The candidates are 8 crystals of space group P-6m2, and the target is a density of states near the Fermi level of 0.254 states/eV per atom, within 0.020 states/eV per atom. Calculations with PBE in CP2K treat them one at a time. Geometries come from a separate, earlier relaxation with PBEsol. The table gives the known mean atomic mass of every candidate.

| candidate | mean atomic mass (u) |
|---|---|
| Ni4SiGe | 55.91 |
| RhRu3 | 101.53 |
| TiWN2 | 64.93 |
| CoRu3 | 90.54 |
| Nb2WCN2 | 68.28 |
| IrRu3 | 123.86 |
| LaMgGa | 77.65 |
| NbWC2 | 75.19 |

Among crystals of space group P-6m2, a higher mean atomic mass mostly goes with a higher density of states near the Fermi level, according to earlier results. The search uses this trend to pick the next candidate.

The search opens with TiWN2, at 0.215 states/eV per atom.

The next candidate, Nb2WCN2, has a higher mean atomic mass of 68.28 u, chosen because the last result was too low. Its result is 0.265 states/eV per atom.

With this result the crystal sought is found, and no further candidates are examined.